On the biaxial strain in the (001) plane required for a chosen in-plane stress in BaSrTi2O6 (P4mm)

For BaSrTi2O6 (P4mm), the in-plane stress is to be brought to 5.310 GPa, within 0.500 GPa, by varying the biaxial strain in the (001) plane. Calculations with r2SCAN in the unnamed plane-wave code supply the values. Runs can be performed at -1.6, -0.8, +0.8 and +1.6 % and at no other settings.

The search begins at +0.8 %, which gives 2.548 GPa.

It is established that more stretching needs more tensile stress. With the value so far too low, the search continues at +1.6 %. The result is 4.985 GPa. The target was 5.310 GPa. This result is within the tolerance, so no further run is needed.